From a set of 10 crystals that contain nickel, a crystal with a formation energy of -0.469 eV/atom is sought, with a tolerance of 0.040 eV/atom. The formation energy is computed for one candidate at a time using LDA in SIESTA 5.4.2.

The table below lists the previously calculated mean nearest-neighbour distance for each of the candidates.

```
candidate,mean nearest-neighbour distance (Å)
Ni2RuGe6 (P-3m1),2.4491
CoNiPt2 (P3m1),2.4800
ZnNi2O4 (spinel),1.9193
MnNi3 (P-6m2),2.3937
BaNiAgP2 (I-4m2),2.5808
NiO2 (fluorite),1.9944
Y2Ni3S2 (R-3m),2.3393
NiSi (Pnma),2.2479
Al3NiCuIr (P4mm),2.4999
In2CoNi (P4/mmm),2.6499
```

The selection of candidates is guided by earlier results for crystals that contain nickel, in which a larger mean nearest-neighbour distance mostly goes with a higher formation energy.

Starting with Al3NiCuIr, the result obtained is -0.671 eV/atom. Being below the target, this result points to a crystal with a larger mean nearest-neighbour distance. BaNiAgP2, whose mean nearest-neighbour distance is 2.5808 Å, gives -0.542 eV/atom. The straight line through the two latest results reaches the target at a mean nearest-neighbour distance near 2.6266 Å. In2CoNi, whose mean nearest-neighbour distance of 2.6499 Å is the closest among those left, gives -0.006 eV/atom. The search ends without a match. Based on the results so far and the rule that guided the search, the wanted crystal should have a mean nearest-neighbour distance between 2.5808 Å and 2.6499 Å, but none of the remaining candidates falls in that interval. After three runs, the closest result was that of BaNiAgP2, at -0.542 eV/atom.